The search determines the biaxial strain in the (001) plane at which the mean nearest-neighbour distance of RhRu5 (C2/m) reaches 2.657 Å to within 0.001 Å, using r2SCAN calculations in VASP. Values exist only at 0, +0.8, +1.6 and +2.4 %, with no intermediate settings.

The search starts at 0 %, with 2.651 Å.

The result is too low, and because stretching a crystal usually moves its atoms apart, the correction points toward +0.8 %. The run there gives 2.657 Å.

This meets the target within the tolerance and concludes the search.